Determination of the pressure at which YNbO4 (Cmmm) attains a specified mean nearest-neighbour distance

The task is to find the pressure at which YNbO4 (Cmmm) has a mean nearest-neighbour distance of 2.013 Å, to within 0.001 Å. The answer is sought through PET-OMAD-S calculations in UPET 0.3.1. Runs can be performed only at 0, 2.5, 5 and 7.5 GPa.

The initial run is made at 0 GPa and gives 2.020 Å. The value so far is too high. Since pressure usually brings the atoms closer together, the next setting is 2.5 GPa, which gives 2.013 Å. That result lies within the tolerance, and the search is complete.